Finding the biaxial strain in the (100) plane that gives PtS (P4_2/mmc) the wanted strain normal to the plane

The task here is to find the biaxial strain in the (100) plane at which PtS (P4_2/mmc) has a strain normal to the plane of -2.2 %, allowing 0.3 % either way. The calculations use MACE-MPA-0 in MACE. The settings at which I am able to carry out runs are -3, -1.5, +1.5 and +3 %.

I begin at +1.5 %, which gives -1.6 %.

My result is too high at this point. Since a crystal that is stretched in a plane usually gets thinner across it, the next setting should be +3 %. It gives -3.3 %. No setting meets the tolerance. The target of -2.2 % lies between the results for +1.5 % and +3 %, which are neighbours, but neither is close enough. The closest is +1.5 %, with -1.6 %. A straight line between the two results reaches the target at about +2.0 %.